Point defects in crystals that contain tin: screening for a given change in volume per atom

The question is which of 13 point defects in crystals that contain tin has a change in volume per atom of 0.69 %, within 0.09 %. I calculated candidates one at a time using rev-vdW-DF2 in VASP. The table below gives the distance to the site's neighbours of each candidate, taken from earlier calculations.

| candidate | crystal structure | defect | mean distance to neighbours (Å) |
|---|---|---|---|
| CuSn3O4 | P4mm | Li-doped, cell of 32 atoms | 2.024 |
| NbW2SnS8 | P-6m2 | Se-doped, cell of 36 atoms | 2.603 |
| Sn4TeSe4S3 | P3m1 | 11.1% As | 2.753 |
| TaSnSeS3 | Pm | Sb-doped, cell of 24 atoms | 2.697 |
| HfSnSe4 | P-3m1 | As-doped, cell of 24 atoms | 2.741 |
| GeSnSe2 | Pmn2_1 | Te-doped, cell of 32 atoms | 2.967 |
| VSnSe2S2 | P-3m1 | Al-doped, cell of 24 atoms | 2.433 |
| Ge2Sn2Te3Se | Pm | Bi-doped, cell of 32 atoms | 3.267 |
| ZnSnTeSe | P3m1 | Cu-doped, cell of 32 atoms | 2.525 |
| ZrSnSe2S2 | P3m1 | 25% Cl | 2.680 |
| MoSnSe4 | P-6m2 | Sb-doped, cell of 24 atoms | 2.787 |
| GeSnO2 | P4/nmm | F-doped, cell of 32 atoms | 2.343 |
| SnSb2Te4 | R-3m | Br-doped, cell of 28 atoms | 3.225 |

Earlier results for point defects in crystals that contain tin show that those with a larger distance to the site's neighbours mostly have a larger change in volume per atom. I used this to guide the choice.

For F-doped GeSnO2, the first one I calculated, the change in volume per atom is −1.60 %. Too low. I moved to Sb-doped MoSnSe4, whose distance to the site's neighbours is larger at 2.787 Å, and got 0.64 %. This crystal is the match, and the search is finished after two runs.